The question is at which share of I replaced by Br the mean nearest-neighbour distance of CdHg3I8 (Pmm2) comes to 2.71 Å, within 0.01 Å. It was answered by calculations with MACE-MPA-0+D3(BJ) using MACE. The settings available for the runs are limited to 0, 37.5, 62.5, 75 and 100 %.

A first run was made at 100 % and gave 2.66 Å. Since the first run, at the outermost setting, gave too low a value, only one direction was left open. Accordingly, 62.5 % was examined next, and 2.71 Å was obtained. This result is within the tolerance, so the search was concluded.